# Finding a crystal with a chosen band gap among crystals of space group P-43m

Calculations with HSE06 in PySCF 2.15.1 are made for one candidate after another, to find which of 12 crystals of space group P-43m has a band gap of 4.135 eV within 0.200 eV. The crystal structures had been relaxed beforehand with a different method, PBE. Known values of the mean atomic mass for the candidates are as follows.

```
candidate  mean atomic mass (u)
AlIn3P4                   61.92
SiC7                      14.02
GaAl3N4                   25.84
TaCu3Te4                 110.25
Al4AsP3                   34.47
Si3Sn5                    84.73
Si7Ge                     33.65
In4SbAs3                 100.73
TaCu3Se4                  85.93
SiSn7                    107.38
Si7Sn                     39.41
TaCu3S4                   62.48
```

Previous calculations on crystals of space group P-43m show a tendency for the band gap to be smaller when the mean atomic mass is higher, and this informs the selection.

First, Si7Sn is calculated, giving 0.873 eV. This is too low, so a crystal with a lower mean atomic mass is taken next: SiC7, whose mean atomic mass is 14.02 u. It gives 4.200 eV. The crystal therefore meets the requirement, and the search stops after two runs.